This part looks for the biaxial strain in the (001) plane that gives ScOF (P2_1/c) a mean nearest-neighbour distance of 2.102 Å, within 0.002 Å. All runs use PBEsol in Quantum ESPRESSO 7.5. We can only run the calculation at -1, 0, +1 and +2 %.

The first run, at 0 %, gives 2.081 Å. The value so far is too low. Since stretching a crystal usually moves its atoms apart, the next setting to try is +1 %, which gave 2.091 Å.

From a straight line through the two latest points, the target should lie near +2.1 %. At +2 %, the nearest available setting, we get 2.101 Å. This meets the target of 2.102 Å within the tolerance, so no further runs are needed.